This section determines, by SevenNet-0 calculations in SevenNet 0.13.0, the biaxial strain in the (001) plane that brings the volume per atom of LaVO3 (Pnma) to 12.73 Å³ with a tolerance of 0.01 Å³. Only the settings -1, -0.5, 0, +0.5 and +1 % are available for these runs.

At 0 %, the starting point, the result is 12.68 Å³. The value so far is too low. Since stretching a crystal usually gives it more volume, the next setting lies on the side this indicates, and +1 % gives 12.78 Å³. The last two points, joined by a straight line, meet the target at around +0.50 %. Taking the nearest available setting, +0.5 %, the result is 12.73 Å³. That lies within tolerance of the target of 12.73 Å³, and the search stops after three runs.